### A search among crystals of three elements for a given effective hole mass: progress report

Among 11 crystals of three elements, we want one with an effective hole mass of 0.253 mₑ, accepting a deviation of up to 0.040 mₑ. The candidates are run one by one with PBEsol in GPAW 26.7.0.

For each candidate, the minimum direct gap is known from previous calculations, as listed below.

<table>
<tr><th>candidate</th><th>structure</th><th>minimum direct gap (eV)</th></tr>
<tr><td>Zn4Te3S</td><td>Cm</td><td>0.6</td></tr>
<tr><td>SnSiO3</td><td>R-3</td><td>3.0</td></tr>
<tr><td>Al5SbAs4</td><td>Imm2</td><td>0.8</td></tr>
<tr><td>TiWO5</td><td>Pm</td><td>1.6</td></tr>
<tr><td>Zn2TeSe</td><td>P-4m2</td><td>0.9</td></tr>
<tr><td>In2CdSe4</td><td>I-4</td><td>0.9</td></tr>
<tr><td>Al3AsP2</td><td>I-4m2</td><td>1.7</td></tr>
<tr><td>Al2InAs3</td><td>I-4m2</td><td>1.0</td></tr>
<tr><td>SiGe5N8</td><td>R-3m</td><td>2.1</td></tr>
<tr><td>Na2PtS2</td><td>Immm</td><td>1.5</td></tr>
<tr><td>ScAlN2</td><td>Cm</td><td>1.6</td></tr>
</table>

For crystals of three elements, previous results suggest that the minimum direct gap and the effective hole mass tend to rise together: a larger minimum direct gap mostly means a larger effective hole mass. The search makes use of this.

1. For the first candidate, SiGe5N8, the result is 0.762 mₑ.
2. The target lies lower, so we went to a crystal with a smaller minimum direct gap: Na2PtS2, at 1.5 eV, which gives 1.093 mₑ.
3. Here the rule of thumb fails. Na2PtS2 moves away from the target, so more than the minimum direct gap matters. Since the value is too high, we picked Zn4Te3S, which has a smaller minimum direct gap of 0.6 eV. The result is 0.230 mₑ.

This crystal is the one we were looking for, so the search stops here.